We look for the pressure at which IrSn2 (fluorite) has a maximum zone-centre phonon frequency without LO shift of 154.72 cm⁻¹. A deviation of up to 0.40 cm⁻¹ is accepted. Each run is a PBEsol calculation with VASP. Runs can be done at 0, 1, 2 and 4 GPa and nowhere else. Any answer has to come from one of these settings.

We start at 2 GPa. The result is 156.94 cm⁻¹.

We are above the target. With one point the direction is unclear, so the next run is at 1 GPa. It yields 154.76 cm⁻¹. That is close enough to 154.72 cm⁻¹. We stop after two runs.